At which biaxial strain in the (001) plane does the phonon-limited electron mobility at 300 K in the strained plane of GaInP2 (P-4m2) come to 2400.0 cm²/(V s)? The tolerance is 20.0 cm²/(V s). To answer this, I ran PBEsol calculations in Quantum ESPRESSO. The mobility also draws on other calculations: HSE06 bands from VASP, and GGA electron–phonon couplings from Quantum ESPRESSO. The calculations can only be done at -2, -1, 0, +1 and +2 %.

The search begins at -1 %. Here the result is 2219.5 cm²/(V s). This is too low. One result is not enough to tell which way to change the setting. I therefore tried 0 %, which gives 2339.5 cm²/(V s).

The last change helped, but the target is still not met. The next setting, +1 %, goes further in the same direction. It gives 2348.4 cm²/(V s). The last step went the right way but not far enough. The next run is therefore at +2 %, further on. It gives 2394.2 cm²/(V s). This value is close enough to 2400.0 cm²/(V s). No further runs are needed.